For GeSn (wurtzite), find the pressure that gives a lattice parameter a of 4.294 Å, to within 0.002 Å. You compute each setting with PBEsol in Quantum ESPRESSO. You can run the calculation only at 0, 0.5, 1 and 1.5 GPa.

The first run, at 0 GPa, gives 4.306 Å. So far the result is too high. We know that pressure usually shortens the lattice parameters. This tells us which side to search, and the next run uses 0.5 GPa, which gives 4.293 Å. With this result the search is complete. If you interpolate between the runs, you get about 0.462 GPa for exactly 4.294 Å.